### Selecting from films with (001) faces that contain platinum a crystal of given surface energy

Among 10 films with (001) faces that contain platinum, we look for one whose surface energy comes to 1.618 J/m² within 0.040 J/m², calculating the surface energy with MEAM in LAMMPS for one candidate after another.

The mean nearest-neighbour distance of each candidate is already known from earlier calculations and is listed in the following table.

```
candidate    crystal structure    film  mean nearest-neighbour distance (Å)
CoPt(001)                 Pmma  18.2 Å                               2.6123
Ni2Pt(001)                P2/m  12.5 Å                               2.5100
Pt(001)                    fcc   4.0 Å                               2.7037
VPt2(001)                 Immm  16.9 Å                               2.6889
TiPt8(001)              I4/mmm   7.9 Å                               2.7252
Pt2Mo(001)                Immm  16.7 Å                               2.7109
Ni3Pt2(001)               C2/m  12.4 Å                               2.5142
Ni3Pt(001)                C2/c   7.3 Å                               2.4889
NiPt3(001)                C2/c   4.4 Å                               2.6376
PtMo(001)                 Pmma  19.6 Å                               2.7238
```

For films with (001) faces that contain platinum, earlier results suggest a simple guide: a larger mean nearest-neighbour distance usually comes with a higher surface energy. The choice of candidates follows this rule.

The search starts with PtMo(001), and the result is 2.149 J/m².

As the last result is too high, we move to NiPt3(001), whose mean nearest-neighbour distance is smaller at 2.6376 Å, and obtain 1.662 J/m².

Joining the last two results by a straight line suggests a mean nearest-neighbour distance of about 2.6298 Å for the target. Among the crystals not yet calculated, CoPt(001), with 2.6123 Å, lies nearest, and its result is 2.070 J/m².

Contrary to the rule of thumb, CoPt(001) takes the result further from the target, which shows that the mean nearest-neighbour distance is not the only factor at work. We continue the search all the same. To bring the result down, a crystal with a smaller mean nearest-neighbour distance is chosen, namely Ni2Pt(001) at 2.5100 Å, and it yields 1.594 J/m².

This meets the target 1.618 J/m² within the tolerance, and the search among the crystals concludes after four runs.